### Finding the biaxial strain in the (10-10) plane that gives InPdSn2 (P-3m1) a chosen strain normal to the plane

At which biaxial strain in the (10-10) plane does the strain normal to the plane of InPdSn2 (P-3m1) reach 2.19 %, within 0.30 %? Calculations with PBEsol in CP2K 2026.2 answer this. Runs can be made at -2.4, -1.2, +1.2 and +2.4 % only.

The first run is made at +1.2 %. The result is -1.53 %. The result so far was too low. Since a crystal that is stretched in a plane usually gets thinner across it, the next run used -2.4 %. It gave 3.01 %. A linear estimate from the last two runs puts the target near -1.7 %. The closest setting is -1.2 %, which gives 1.55 %. No available setting met the tolerance. The target of 2.19 % lies between the results for -2.4 % and -1.2 %, but neither is close enough. The closer result came from -1.2 %, with 1.55 %. A straight line between the two results reaches 2.19 % at about -1.7 %.